## Determination of the biaxial strain in the (0001) plane at which AlGaIn2O6 (R3) attains a target minimum direct gap

The biaxial strain in the (0001) plane at which the minimum direct gap of AlGaIn2O6 (R3) reaches 2.231 eV, within 0.020 eV, was sought by calculations at the AM05 level with SIESTA 5.4.2. The geometries used were obtained from a preceding relaxation with PBEsol. The accessible settings are restricted to -2, -1, 0, +1 and +2 %, and no runs are possible at any other value.

The search was started at 0 %. The result was 2.142 eV. The first value lies below the target. To establish which way to proceed, a second run was carried out at +1 %. The result was 2.033 eV. Drawing a straight line through the last two points yields about -0.8 % for the target. The next run was therefore performed at -1 %, giving 2.236 eV. The target of 2.231 eV is thus met within the tolerance, and the search is ended after three runs.